We want the share of Ga replaced by Al at which the lattice parameter c of Ga8Te2Se3S3 (P3m1) reaches 32.4308 Å, within 0.0400 Å, and we find it with PBE+D3(BJ) calculations in GPAW 26.7.0. The settings we can actually compute are 0, 37.5, 62.5, 75 and 100 %, and that is the full list.

We begin with 37.5 %, which gives 31.9098 Å. We need a higher value but can't tell the direction from one run, so we check 75 %. It gives 32.2023 Å. We're heading the right way and need to go further, so we run 100 % and get 32.4347 Å. We now hit 32.4308 Å within the tolerance, which finishes the search after three runs. Interpolating between our runs, exactly 32.4308 Å lies at about 99.6 %.